At what pressure does the band gap of GeSn3O8 (I-42m) come to 1.23 eV, give or take 0.03 eV? This search answers the question with PBEsol calculations run in the unnamed plane-wave code. Runs are available at 0, 5, 10 and 15 GPa and at no other settings.

We begin at 0 GPa and obtain 0.99 eV. With the starting setting at the edge of what is available and its result below the target, the search can only proceed in one direction. It moves to 10 GPa, where the calculation returns 1.43 eV. From the last two results, a linear estimate places the target at roughly 5.5 GPa. The run at 5 GPa, the nearest available setting, yields 1.21 eV. That is within the tolerance, and the search stops here, after three runs in total.